Target: a formation energy of -2.499 eV/atom, within 0.090 eV/atom, among 14 crystals of space group P1. Each candidate is calculated in turn with PBEsol in VASP 6.6.1. Each candidate's mean nearest-neighbour distance, as obtained in earlier calculations, is given in the table.

```
candidate    mean nearest-neighbour distance (Å)
PdPt3Te7Se                                 2.665
AlGaIn4P6                                  2.437
Sc3Al2InN6                                 2.109
GeSnBi2Te5                                 2.950
Ag2Au3Pt5                                  2.775
MgCd2HgS4                                  2.488
AlGa6InO12                                 1.865
AlIn5WO12                                  1.975
Li2SnS2O                                   2.109
GeSnSeS3                                   2.281
Na2H6SeSO10                                1.356
Al5In3O12                                  1.921
BaPb2As2O8                                 1.886
TaNbV2O10                                  1.779
```

For crystals of space group P1, earlier results show mean nearest-neighbour distances and formation energies rising together in most cases, and the choice of candidates follows this.

We start with AlIn5WO12, which gives -1.940 eV/atom. The value is above the target. A candidate with a smaller mean nearest-neighbour distance, TaNbV2O10 at 1.779 Å, gives -2.565 eV/atom. The result is within tolerance, and the search ends with this crystal after two runs.